**Maximum zone-centre phonon frequency without LO shift of Zn4SiSnO8 (I-4) as a function of biaxial strain in the (110) plane**

Which biaxial strain in the (110) plane gives Zn4SiSnO8 (I-4) a maximum zone-centre phonon frequency without LO shift of 840.84 cm⁻¹, within 1.00 cm⁻¹? Runs with PET-OMat-S in UPET settle it. Runs are possible only at the following settings: -1.5, -1, -0.5 and 0 %.

A run at 0 % yields 823.45 cm⁻¹.

Starting at the extreme setting left a value that is too low. Every remaining setting lies on one side. The next run uses −1 % and gives 837.19 cm⁻¹.

By a straight line through the last two points, the target lies at about −1.27 %. −1.5 % is the nearest setting and gives 843.36 cm⁻¹.

No available setting reaches 840.84 cm⁻¹ within the tolerance. The results for −1.5 % and −1 %, which are neighbours, enclose it. Of these, −1.5 % is closer, giving 843.36 cm⁻¹. Drawing a straight line between them, the target is met near −1.30 %.